The question addressed was which of 12 crystals that contain oxygen would have a density of 5.8 g/cm³ with a tolerance of 0.2 g/cm³. Calculations with PBE in the unnamed plane-wave code were performed on one candidate at a time.

The candidates are listed below together with their mean atomic mass, which was known in advance.

```
candidate   structure  mean atomic mass (u)
SiO2         P6_3/mmc                    20
BaLiBiTeO6      F-43m                    58
PbZrO3           P4mm                    69
NbAlO4         Cmc2_1                    31
TaInO4           P2/c                    60
Y3GaO6             R3                    43
YTiAl2O6        I-42m                    29
Mn2CoO3         P-3m1                    36
Zr3HfO8          Immm                    48
KLaNb2O6       P4/mmm                    46
BaNaSnBiO6      F-43m                    58
VBiO3             R3m                    62
```

Among crystals that contain oxygen, a higher mean atomic mass had been found mostly to go with a higher density in earlier results. The search made use of this trend.

1. The search began with Zr3HfO8, which gave a density of 6.2 g/cm³.
2. To lower the result, a candidate with a lower mean atomic mass was selected, namely KLaNb2O6 (46 u). It gave 5.7 g/cm³.

This crystal satisfied the requirement of 5.8 g/cm³, and the search closed after two runs.